Target: a Fermi velocity of 6.16 ×10⁵ m/s, within 0.10 ×10⁵ m/s. Candidates: 11 crystals that contain thorium. Each is calculated in turn with r2SCAN+SOC in the unnamed plane-wave code. Known values of the mean nearest-neighbour distance, from earlier calculations:

```
candidate   structure  mean nearest-neighbour distance (Å)
ThSi         P6_3/mmc                                2.935
ThRh3      Cu3Au type                                2.900
ThSi2          P6/mmm                                2.637
ThSi2          I4/mmm                                2.746
ThSi        NiAs type                                3.054
ThLa        CsCl type                                3.548
ThPt3      Cu3Au type                                2.978
ThAl             Cmcm                                2.909
ThIr             Cmcm                                2.909
ThGa             Cmcm                                2.874
ThAu2          P6/mmm                                2.907
```

Earlier results for crystals that contain thorium show that those with a larger mean nearest-neighbour distance mostly have a lower Fermi velocity. This guides the choice of candidate.

1. First: ThSi2 (P6/mmm). Result: 6.50 ×10⁵ m/s.
2. The last result is too high. A larger mean nearest-neighbour distance points to ThSi2 (I4/mmm) (2.746 Å), which gives 6.11 ×10⁵ m/s.

That matches 6.16 ×10⁵ m/s within the tolerance. The search stops after two runs.